In this example we ask which of 10 crystals of space group P2/m has a maximum zone-centre phonon frequency without LO shift of 792.21 cm⁻¹, within 20.00 cm⁻¹. The maximum zone-centre phonon frequency without LO shift is calculated for one candidate at a time, using r2SCAN in the unnamed plane-wave code. For every candidate the mean atomic mass is already known, as listed in the following table.

\begin{tabular}{lr}
\hline
candidate & mean atomic mass (u) \\
\hline
ZrVMo2 & 84 \\
Al5Co & 32 \\
Ti2SiGe & 49 \\
ScVMo2 & 72 \\
ZrTi3O8 & 30 \\
LuScF6 & 42 \\
ZrHf3Se8 & 105 \\
FeRuSe4 & 79 \\
FeRuS4 & 48 \\
ZrHf3O8 & 63 \\
\hline
\end{tabular}

It helps to know a trend seen in earlier results for crystals of space group P2/m: a higher mean atomic mass usually comes with a lower maximum zone-centre phonon frequency without LO shift. We rely on this trend when picking candidates.

A first calculation is made for LuScF6. The result is 518.43 cm⁻¹. The result lies below the target. We therefore turn to ZrTi3O8, which has a lower mean atomic mass of 30 u, and obtain 804.74 cm⁻¹. This crystal therefore meets the target of 792.21 cm⁻¹, and the search is complete. It took two runs.